This section shows how the pressure needed for a mean nearest-neighbour distance of 2.2332 Å in HfN (rock salt) can be found by calculation. We accept a deviation of 0.0010 Å and use PBEsol in VASP 6.6.1. In the present case, a calculation can be run at 0, 3, 6 and 12 GPa only.

At 0 GPa, the calculated value is 2.2452 Å. The current value is too high. From physics we expect the following: pressure usually brings the atoms closer together. Following this, we continue with 6 GPa and obtain 2.2305 Å. Since the results at 0 GPa and 6 GPa enclose the target, the next run is at 3 GPa, between the two. The result is 2.2377 Å. At this stage we have tried the neighbouring settings 3 GPa and 6 GPa. The target of 2.2332 Å lies between their results, but neither falls within the tolerance, so the search stops here. The nearest result belongs to 6 GPa and equals 2.2305 Å. A linear estimate places the target at roughly 4.9 GPa.

The table below lists all the runs described above, in the order in which they were carried out.

```
pressure (GPa)	mean nearest-neighbour distance (Å)
0	2.2452
6	2.2305
3	2.2377
```